### Thickness of a film with (111) faces required for a specified mean nearest-neighbour distance in Ni (fcc)

For Ni (fcc), the thickness of a film with (111) faces is varied until the mean nearest-neighbour distance equals 2.4438 Å within 0.0020 Å. Each run is a PBE calculation in GPAW. The accessible settings are limited to 4.1, 8.1, 12.2 and 16.3 Å.

At 8.1 Å, the first result is 2.4669 Å. Too high. To establish the direction, the next run is at 4.1 Å, which gives 2.4440 Å. The result meets the target of 2.4438 Å within tolerance. The search ends after two runs.